The workflow calculates the effective electron mass of 12 crystals of space group P-4m2 that contain nitrogen, one at a time. It stops when a result lies within 0.01 mₑ of 0.24 mₑ. The calculations use r2SCAN in VASP. Each candidate has a minimum direct gap from earlier calculations. These values are collected in the following table.

```
candidate   minimum direct gap (eV)
RbTiCuN2                      1.387
AlB3N4                        4.033
YAl2Ga3N6                     2.156
InBN2                         1.121
AlBN2                         3.626
ScGa5N6                       2.318
Al2Ga3InN6                    1.890
KLiSnN2                       1.029
Ga3BP2N2                      0.531
GaInN2                        0.641
Sc2AlInN4                     2.183
GaBN2                         3.942
```

For crystals of space group P-4m2 that contain nitrogen, earlier results show a trend. Where the minimum direct gap is larger, the effective electron mass is mostly larger. The choice of candidates follows this trend.

InBN2 is calculated first. It gives 0.18 mₑ. This result is too low. The next candidate therefore has a larger minimum direct gap. It is Al2Ga3InN6, with a minimum direct gap of 1.890 eV. Its result is 0.23 mₑ. The sought crystal has been found. No further candidates are checked.